At which biaxial strain in the (0001) plane does the mean nearest-neighbour distance of MgTiBi2O6 (R-3) come to 2.076 Å, within 0.002 Å? This was determined from PBEsol calculations performed in VASP. Runs are available at -3, -1.5, 0, +1.5 and +3 % and at no other settings.

The search started at +1.5 %, where the value obtained was 2.072 Å.

The value obtained so far was too low. Since stretching a crystal usually moves its atoms apart, the next run used +3 %, which gave 2.076 Å. With this value inside the tolerance, the search was concluded.